Screening crystals of space group P1 by longitudinal speed of sound

The runs below search 11 crystals of space group P1 for one with a longitudinal speed of sound of 5.610 km/s, within 0.100 km/s. Candidates are taken in turn, and each is calculated with PET-OMat-S in UPET. Earlier calculations give the volume per atom of each candidate, and these values are listed in the following table.

```
candidate,volume per atom (Å³)
ZrHf2Si3N8,11.9
CrW4MoN6,10.0
Zn4Si2GeSnN8,11.6
Li6Sb2SeS5,21.2
Ta3Nb3P4N2,14.5
Li4SiGeS6,20.3
Co6PtRh4Ir,12.9
Zr2HfSi3N8,12.0
ZrHfNbNiSi4,15.7
SiGe2Pb,27.1
Y2Ga9InN12,13.1
```

The choice of candidates followed a trend seen in earlier results for crystals of space group P1, where a larger volume per atom mostly comes with a lower longitudinal speed of sound.

The search begins with Zn4Si2GeSnN8, and the calculation gives 7.175 km/s.

To bring the value down, the search turns to Li6Sb2SeS5, which has a larger volume per atom of 21.2 Å³. Its result is 3.852 km/s.

Drawing a straight line through the two most recent results places the target near a volume per atom of 16.1 Å³. The nearest remaining candidate is ZrHfNbNiSi4 (15.7 Å³), which yields 5.632 km/s.

This crystal is the one that was looked for, and the search stopped here.